**The biaxial strain in the (001) plane that gives Ti2SiTe6 (C2/m) a chosen volume per atom**

The target is a volume per atom of 25.72 Å³ for Ti2SiTe6 (C2/m), within 0.06 Å³. The setting to vary is biaxial strain in the (001) plane. Each run uses PBE+D3(BJ) in VASP. The settings at which a calculation may be performed are restricted to -2, -1, 0, +1 and +2 %.

The first result is 24.99 Å³. It comes from the run at -2 %. So far the result was too low. It is known that stretching a crystal usually gives it more volume. That pointed to 0 % as the next setting. The run gave 25.60 Å³. The direction was right. The step was too short. So +1 % is next, and it gives 25.90 Å³. No setting meets the target of 25.72 Å³. The target lies between the results for 0 % and +1 %. These two settings are neighbours. Neither result is within the tolerance. The closest is 0 %, at 25.60 Å³. A straight line between the two results reaches 25.72 Å³ at about +0.4 %.

The next table gathers the runs. Each row is one run, in the order it was made.

```
strain (%)	volume per atom (Å³)
-2	24.99
0	25.60
1	25.90
```